# Setting the band gap of LiAgF2 (I-42d) by varying the thickness of a film with (110) faces

The question is which thickness of a film with (110) faces gives LiAgF2 (I-42d) a band gap of 1.9 eV, with a tolerance of 0.1 eV. PBE calculations in CP2K settle it. Runs are restricted to 3.7, 5.5, 7.3 and 9.2 Å, and the search is confined to these settings.

A first run at 3.7 Å yields 2.9 eV. The search began at the limit of the available settings, and the result there was too high. With only one direction left open, the next run took 7.3 Å and returned 2.1 eV. The result moved the right way, though not far enough. At 9.2 Å, the next run gives 1.9 eV. That result is within the tolerance, and the search stops after three runs.